Question: what biaxial strain in the (0001) plane gives Hg4Se3S (P3m1) an in-plane stress of -1.2 GPa, within 0.2 GPa? Runs at several settings with Stillinger-Weber in LAMMPS answer it. The calculations are limited to -2.4, -1.2, +1.2 and +2.4 %, and no other settings are possible.

We start at +1.2 % and obtain 1.1 GPa.

So far the result is too high. From physics we know that more stretching needs more tensile stress. Following that, the next run is at -2.4 %, which gives -2.3 GPa.

A linear estimate through the two latest runs points to about -1.2 %. Taking the nearest setting, -1.2 %, we obtain -1.1 GPa.

The result falls within the tolerance. No further runs are needed.